## Strain along [100] under uniaxial stress required for a target volume per atom in ZrTi2N3 (I4/mmm)

For ZrTi2N3 (I4/mmm), runs with MACE-MPA-0 in MACE were used to locate the strain along [100] under uniaxial stress that gives a volume per atom of 10.60 Å³ ± 0.01 Å³. The search is restricted to the computed settings, namely -4.5, -3, -1.5 and 0 %.

The first run, at 0 %, gives 10.66 Å³.

As stretching a crystal usually gives it more volume, and the value obtained so far was too high, the search continued with -3 %. The result was 10.53 Å³.

On a straight line through the last two results, the target lies at approximately -1.4 %. At -1.5 %, the closest available setting, the value is 10.60 Å³.

This is within the tolerance, and the search ends here.